**Search for the strain along [010] under uniaxial stress that gives TiNbN2 (C2/m) the wanted density**

For TiNbN2 (C2/m), the strain along [010] under uniaxial stress was sought at which the calculated density equals 7.02 g/cm³ within 0.01 g/cm³. All runs used PBEsol in VASP 6.6.1. Runs are restricted to -1.5, -0.75, 0, +0.75 and +1.5 %.

A value of 7.11 g/cm³ is obtained in the first run, at -1.5 %. The value obtained so far is too high. Since stretching a crystal usually lowers its density, the next run uses 0 %, which gives 7.07 g/cm³.

Joining the last two runs by a straight line gives an estimate of about +1.88 %, and the closest setting that can be used, +1.5 %, gives 7.02 g/cm³. The result meets the target of 7.02 g/cm³ within the tolerance, which ends the search.